Calculations with r2SCAN in the unnamed plane-wave code are used to find out at which pressure the density of Nb (bcc) equals 11.14 g/cm³, within 0.20 g/cm³. Only the following settings are available for runs: -2, -1, 0, 3, 15, 30, 50, 75 and 100 GPa.

The run at −2 GPa comes first and gives 8.46 g/cm³. Here pressure raises the density. With the value so far too low, that places the next run at 0 GPa, and the result there is 8.56 g/cm³. From a straight line through the last two points we estimate 51.6 GPa. The closest setting available is 50 GPa, giving 10.45 g/cm³. Drawing a straight line through the last two results, we expect the target near 68.3 GPa. We run at 75 GPa, the closest setting available, and obtain 11.20 g/cm³. That is within the tolerance, and the search is complete.